Finding the strain along [001] under uniaxial stress that gives Sr2ZrSnO6 (I4/m) a target band gap

For Sr2ZrSnO6 (I4/m), we look for the strain along [001] under uniaxial stress giving a band gap of 6.00 eV, accepting results within 0.01 eV. The calculations use HSE06@PBE in GPAW. Before these calculations, all structures had been relaxed with PBEsol. The permitted settings are fixed at -1.6, -0.8, 0, +0.8 and +1.6 %, and no other values can be requested.

The search begins with a run at 0 %. The result is 6.04 eV.

This is too high, and one run does not show which way to go, so a second run is made at +0.8 %. It gives 6.00 eV.

With this value inside the tolerance, the workflow finishes.